Task: find the biaxial strain in the (001) plane at which the density of Si3N4 (I-43d) reaches 3.520 g/cm³, within 0.006 g/cm³. Calculations with LDA in SIESTA 5.4.2 answer this. At -2, -1, 0, +1 and +2 % a run is possible, and at no other setting.

At −1 %, the first result is 3.553 g/cm³. Because stretching a crystal usually lowers its density, a value that is too high calls for a move toward 0 %. There the result is 3.520 g/cm³. Here the search ends, since the result is within the tolerance.